**Screening crystals of space group R3m that contain silicon for a target elastic constant C11**

Goal: among 10 crystals of space group R3m that contain silicon, find one with an elastic constant C11 of 202.28 GPa within 10.00 GPa. The elastic constant C11 is computed with PET-OMAD-S in UPET 0.3.1 for one candidate after another. The candidates and their formation energies, taken from earlier calculations, are listed below.

| candidate | formation energy (eV/atom) |
|---|---|
| BaSiGe | -0.3528 |
| TiWSiC | -0.4648 |
| ZrNb2Si2N5 | -0.9276 |
| SiSn2Pb5 | 0.2640 |
| Ti2Ta2NbSi5 | -0.3118 |
| Ta3Al2Si2C3 | -0.3472 |
| Na4HgRh2Si | 0.0891 |
| Si9Ge | 0.0034 |
| ZnSiSb2 | 0.1076 |
| Zr2Ta2SiC3 | -0.7600 |

Earlier results for crystals of space group R3m that contain silicon show that those with a higher formation energy mostly have a lower elastic constant C11. This relation guides the choice among the candidates. I began with Si9Ge. Its elastic constant C11 comes out as 159.10 GPa. Since the result is below the target, I picked a crystal with a lower formation energy: Ta3Al2Si2C3, at -0.3472 eV/atom. It gives 311.22 GPa. Since the result is above the target, I picked a crystal with a higher formation energy: Ti2Ta2NbSi5, at -0.3118 eV/atom. It gives 205.94 GPa. This crystal meets the criterion, so I stopped after three runs.